## Finding a crystal with the right change in volume per atom among point defects in crystals that contain oxygen

Here there are 12 point defects in crystals that contain oxygen, and the goal is the one whose change in volume per atom comes to 4.12 %, within 0.20 %. Each candidate is calculated separately with PBEsol, using the unnamed plane-wave code. Each candidate's distance to the site's neighbours is already known from earlier calculations, and the table below lists them:

```
candidate  crystal structure                      defect  mean distance to neighbours (Å)
Sc3InO                 Pm-3m   P-doped, cell of 35 atoms                             2.39
Zr3GeO8                 Cmmm  Sb-doped, cell of 48 atoms                             2.08
SrNi4O8                 R-3m   N-doped, cell of 26 atoms                             1.86
Sr3Ti2O7              I4/mmm  Sb-doped, cell of 48 atoms                             1.97
MgZnO2                  P3m1                     2.78% N                             1.98
CaTiO3                  Pnma   P-doped, cell of 40 atoms                             2.28
ZrO2                  P2_1/c                    12.5% Lu                             2.23
GaCuO2                Pna2_1                      25% Al                             1.78
MgSiO3                  C2/c  Bi-doped, cell of 40 atoms                             2.10
Ca2SnO4                 Pbam   H-doped, cell of 56 atoms                             2.01
LuYO2F2                  R3m  Cl-doped, cell of 24 atoms                             2.86
NaTi2BiO6                 R3  Sb-doped, cell of 40 atoms                             2.02
```

What guides the choice is a trend in earlier results for point defects in crystals that contain oxygen: where the distance to the site's neighbours is larger, the change in volume per atom is mostly larger too.

1. The first candidate is Sb-doped NaTi2BiO6, with a change in volume per atom of 1.88 %.
2. Since that is too low, ZrO2 with 12.5% Lu, with a larger distance to the site's neighbours of 2.23 Å, is next. Result: 1.59 %.
3. The rule of thumb let us down with ZrO2 with 12.5% Lu, whose result moved away from the target. The distance to the site's neighbours is only part of the picture, and we continue. Since that is too low, P-doped Sc3InO, with a larger distance to the site's neighbours of 2.39 Å, is next. Result: 4.15 %.

So this is the crystal we were looking for.